Which strain along [001] under uniaxial stress gives RhRu2 (C2/c) the wanted volume per atom

Goal: find the strain along [001] under uniaxial stress at which the volume per atom of RhRu2 (C2/c) reaches 13.155 Å³, within 0.010 Å³. Calculations with LDA in GPAW 26.7.0 are used to answer this. We can run at -2.4, -1.2, 0, +1.2 and +2.4 %, with nothing in between.

At -2.4 %, the first calculation returns 12.963 Å³.
With the value too low and the fact that stretching a crystal usually gives it more volume, -1.2 % is the next setting to run. It yields 13.023 Å³.
The target should fall at about +1.4 %, going by a straight line through the last two runs. +1.2 % is the nearest available choice and gives 13.150 Å³.
+1.2 % gives 13.150 Å³, which meets the target of 13.155 Å³. That ends the search, after three runs.